To locate the pressure giving a volume per atom of 17.15 Å³ (within 0.05 Å³) for Ti (P6/mmm), a series of PBE calculations was run in Quantum ESPRESSO. The grid of settings comprised 0, 2, 4 and 8 GPa only.

The search began at 2 GPa, where the value was 16.85 Å³.

The value obtained so far was too low. Since pressure lowers the volume per atom, the next run used 0 GPa, which gave 17.15 Å³.

This agreed with the target of 17.15 Å³ within the tolerance, and no more runs were needed after two runs.